The question is which of 11 crystals of two elements has a mean nearest-neighbour distance of 1.82 Å to within 0.01 Å. The mean nearest-neighbour distance is obtained candidate by candidate from GFN1-xTB calculations in tblite 0.8.0. What we know beforehand is the mean atomic mass of every candidate, listed here:

```
candidate  structure  mean atomic mass (u)
SiC             Imm2                    20
PtSe          P4_2/m                   137
CuBr        P6_3/mmc                    72
Si5Ge3         P-43m                    45
SiSn2           Imma                    89
Si3Ge2          R-3m                    46
Sn7C           P-43m                   105
Ge9Pb             Cm                    86
Si7Sn3         I-4m2                    55
AgI        rock salt                   117
SiGe            Pmm2                    50
```

For crystals of two elements, earlier results indicate that the mean atomic mass and the mean nearest-neighbour distance mostly rise together, with a higher mean atomic mass going with a larger mean nearest-neighbour distance. We let this guide the search.

The search starts with SiGe, for which the result is 2.45 Å. The result is too high, so we pick Si5Ge3, which has a lower mean atomic mass of 45 u. Its calculation gives 2.44 Å. The value is too high. A lower mean atomic mass should help, so we take SiC, whose mean atomic mass is 20 u, and obtain 1.82 Å. This is the crystal we were looking for, so the search ends here after three runs.